The task is to locate the biaxial strain in the (001) plane at which Ta3VO10 (Pm) reaches a minimum direct gap of 1.85 eV, with a tolerance of 0.01 eV. Calculations were done with r2SCAN in VASP 6.6.1. Runs are available only at -3, -1.5, 0, +1.5 and +3 %.

Run 1 was made at 0 % and gave 1.89 eV. A second point is needed to find the direction, as the value is too high. At +1.5 % it is 1.87 eV. The next setting comes from a straight line through the last two runs, which hits the target at roughly +3.0 %. Nearest available is +3 %, with 1.85 eV. Since this is within tolerance, the search ends after three runs.